Searching among crystals that contain lead for a target Young's modulus

Which of 10 crystals that contain lead has a Young's modulus of 75.5 GPa, within 5.0 GPa? The Young's modulus is calculated for one candidate at a time with MACE-MPA-0 in MACE.

Values of the formation energy are already available for all candidates from earlier calculations and are summarized in the following table.

```
candidate,formation energy (eV/atom)
BaCa2PbO (P4/mmm),-1.4711
LaSn2Pb (P4/mmm),-0.5319
Si4Ge4SnPb3 (Cm),0.2209
ZrTi2Pb3O9 (P-3m1),-2.4756
NbGaPb2O6 (P4/mmm),-1.9526
NbAlPb2O6 (P4/mmm),-2.2328
CaPt6PbO8 (Pm-3),-0.9181
Mg2Pb3SeS4 (R3m),-0.8277
CuPbO2 (P4/mmm),-0.8598
Si4Pb (I-4m2),0.2435
```

Earlier results for crystals that contain lead show a tendency for the Young's modulus to be lower when the formation energy is higher. This is used to guide the selection.

The search begins with CuPbO2. Its Young's modulus is 99.6 GPa. With the result above the target, we continue with LaSn2Pb, whose formation energy is higher at -0.5319 eV/atom. It gives 58.5 GPa. A linear estimate from the last two results places the target near a formation energy of -0.6675 eV/atom. The closest remaining candidate is Mg2Pb3SeS4 (-0.8277 eV/atom), which yields 68.4 GPa. For the wanted crystal, the guiding rule and the computed results point to a formation energy in the range from -0.8598 eV/atom to -0.8277 eV/atom. None of the candidates not yet tried lies within that range, and so the search stops after the three runs. The nearest value we obtained was 68.4 GPa, for Mg2Pb3SeS4.